**The phonon-limited resistivity at 300 K of crystals that contain molybdenum and the choice of a candidate**

The search is for a crystal among 14 crystals that contain molybdenum whose phonon-limited resistivity at 300 K is 20.7 μΩ cm, within 2.0 μΩ cm. Candidates are calculated one at a time with r2SCAN in the unnamed code. The table below lists the Drude plasma energy of each candidate, taken from calculations made earlier.

| candidate | structure | Drude plasma energy (eV) |
|---|---|---|
| HfMoSi | Ima2 | 2.35 |
| Mo2P3 | P-6m2 | 2.70 |
| Co2WMo | Cmmm | 6.57 |
| NbMo3 | P4/mmm | 7.64 |
| TaMo3 | Fm-3m | 7.43 |
| TiTa2Mo3 | P4/mmm | 7.36 |
| AlWMoC | P3m1 | 4.23 |
| Ti2CuMo | P4/mmm | 4.80 |
| Pt5Mo | P-62m | 3.91 |
| TaMo2CN2 | P3m1 | 3.98 |
| Zr3Mo2 | R-3m | 3.97 |
| TaWMoAs3 | R3 | 4.38 |
| WMo3 | Immm | 8.00 |
| TiMoSi4 | C2/m | 4.80 |

Among crystals that contain molybdenum, a higher Drude plasma energy has mostly gone together with a lower phonon-limited resistivity at 300 K in earlier results, and the choice of candidates follows this trend.

For Zr3Mo2, the first candidate, the calculated phonon-limited resistivity at 300 K is 54.4 μΩ cm. To bring the value down, a crystal with a higher Drude plasma energy is needed. TiTa2Mo3, with 7.36 eV, gives 14.5 μΩ cm. A linear estimate from the last two results places the target near a Drude plasma energy of 6.83 eV. The closest remaining candidate is Co2WMo, at 6.57 eV, which yields 7.0 μΩ cm. With Co2WMo, the value moved away from the target instead of toward it. Evidently the Drude plasma energy is not the only factor, and the search goes on. To raise the value, a crystal with a lower Drude plasma energy is needed. TiMoSi4, with 4.80 eV, gives 15.0 μΩ cm. Since the value is too low, AlWMoC is chosen next for its lower Drude plasma energy of 4.23 eV. It yields 38.1 μΩ cm. Too high a result calls for a higher Drude plasma energy. The choice falls on TaWMoAs3, whose Drude plasma energy is 4.38 eV, and it gives 22.1 μΩ cm. This crystal is therefore the one sought, and the search ends.